This search determined the biaxial strain in the (0001) plane at which the strain normal to the plane of Hf5Ga3 (P6_3/mcm) equalled 0.74 % within 0.20 %, using PBEsol in VASP 6.6.1. Calculations could be carried out only at -2.4, -1.2, +1.2 and +2.4 %.

A first calculation at -2.4 % yielded 1.63 %.
It was known that a crystal that is stretched in a plane usually gets thinner across it. As the value was too high, -1.2 % was chosen next, and it gave 0.81 %.
With this value inside the tolerance, the search was complete after two runs.